### Search among crystals that contain nitrogen for a given density

Question: which of 12 crystals that contain nitrogen has a density of 3.21 g/cm³, within 0.50 g/cm³? The density is calculated with r2SCAN in the unnamed plane-wave code, one candidate at a time.

Each candidate is listed with its mean atomic mass, which is already known.

| candidate | structure | mean atomic mass (u) |
|---|---|---|
| Sc3GaInN5 | Imm2 | 38.9 |
| TaMoN2 | P-6 | 76.2 |
| Sc2GaN3 | P-3m1 | 33.6 |
| Ta3WN4 | P-6m2 | 97.8 |
| Y2Sc3Al2InN8 | Pmm2 | 37.1 |
| GaIn2B3P3N3 | P31m | 38.9 |
| TaW2N3 | R32 | 98.4 |
| Ta3NbN2 | P3m1 | 110.6 |
| Ta6CN5 | Amm2 | 97.3 |
| Sr2N | R-3m | 63.1 |
| Al2Ga3N5 | Imm2 | 33.3 |
| ScAl3N4 | Amm2 | 22.7 |

Trend for crystals that contain nitrogen from earlier results: higher mean atomic mass, mostly higher density. The search follows this trend. The search begins with Sc3GaInN5, for which the calculated density is 5.74 g/cm³. Since the result exceeds the target, the search turns to ScAl3N4, whose mean atomic mass is lower, at 22.7 u. Its result is 3.20 g/cm³. This crystal satisfies the tolerance for the target value 3.21 g/cm³, which ends the search after two runs.